Determination of the biaxial strain in the (0001) plane at which ScGe2SbTe5 (P3m1) attains a prescribed volume per atom

For ScGe2SbTe5 (P3m1), the biaxial strain in the (0001) plane is sought at which the volume per atom amounts to 29.30 Å³, with a tolerance of 0.04 Å³. Calculations with rev-vdW-DF2 in VASP 6.6.1 serve to find it. The settings open to calculation are restricted to -1, -0.5, 0, +0.5 and +1 %.

The first run, at -1 %, gives 28.81 Å³. The value obtained so far is too low. Since stretching a crystal usually gives it more volume, the next run is made at -0.5 %, which gives 28.98 Å³. A straight line through the last two runs reaches the target at about +0.44 %. The nearest available setting is +0.5 %, which gives 29.33 Å³. With this result the target of 29.30 Å³ is reached within the tolerance, and the search is ended.